This section finds, by PBE calculations in GPAW 26.7.0, the strain along [11-20] under uniaxial stress at which the minimum direct gap of ZnCd2Cl6 (P-3m1) comes within 0.004 eV of 3.633 eV. Lattice parameters and atomic positions come from an earlier relaxation with r2SCAN+D3(BJ). Calculations are available only at 0, +1.5, +3 and +4.5 %.

Starting at 0 %, the value obtained is 3.716 eV. The value from the first run, taken at the outermost setting, was too high. This left one side of the range open, and +3 % was tried next, with the result 3.657 eV. By a linear estimate from the two latest runs, the target lies at about +4.2 %. The run is made at +4.5 %, the nearest possible setting, and gives 3.634 eV. This meets the target within the tolerance. No further runs were made.